### Determining the thickness of a film with (11-20) faces that yields a target band gap in Zn3HgS4 (P3m1)

This section seeks the thickness of a film with (11-20) faces for which Zn3HgS4 (P3m1) attains a band gap of 3.52 eV, allowing a deviation of 0.04 eV. The band gap is calculated with HISS using the unnamed code. Structural relaxation had been carried out beforehand with HSE06, and the resulting structures were used without further change. Runs were possible at 3.9, 5.8, 7.7 and 9.6 Å only, and the discussion below is confined to these settings.

At 3.9 Å, the initial calculation yields a value of 3.82 eV. With the initial run placed at the end of the range and its result lying above the target, every remaining candidate setting lies on a single side. Of these, 7.7 Å is taken next, and it gives 3.32 eV. Since the results at 3.9 Å and 7.7 Å bracket the target, an intermediate setting, 5.8 Å, is chosen next. The result is 3.52 eV. With this result, the target of 3.52 eV is met within the tolerance, and the search concludes after three runs.